**Finding the pressure at which ZnCdSeS (Pmm2) reaches a target lattice parameter c**

We want the pressure at which ZnCdSeS (Pmm2) has a lattice parameter c of 5.763 Å. A tolerance of 0.002 Å is allowed. The runs use PBEsol in VASP. The setting is limited to a fixed set. It can take 0, 0.5, 1 and 1.5 GPa, and nothing in between.

The first run is at 0 GPa. It gives 5.787 Å.

The current result is too high. We know that pressure usually shortens the lattice parameters. So we move to 1 GPa. The result there is 5.762 Å.

That is close enough to 5.763 Å. We stop here.

For exactly 5.763 Å, interpolation gives a setting of about 0.960 GPa.